# The strain along [001] under uniaxial stress that gives TiMo (Cmmm) a chosen density of states near the Fermi level

Calculations with LDA, run in SIESTA 5.4.2, were used to find the strain along [001] under uniaxial stress that brings the density of states near the Fermi level of TiMo (Cmmm) to 1.152 states/eV per atom, allowing a deviation of 0.007 states/eV per atom. Calculations for this entry are available only at 0, +1, +2 and +3 %.

The opening run is made at 0 % and comes out at 1.110 states/eV per atom. The opening run sat at the end of the available range and fell short of the target. Only one direction is left to try, so +1 % follows, with a result of 1.154 states/eV per atom. The value is close enough to the target of 1.152 states/eV per atom, which ends the search after two runs.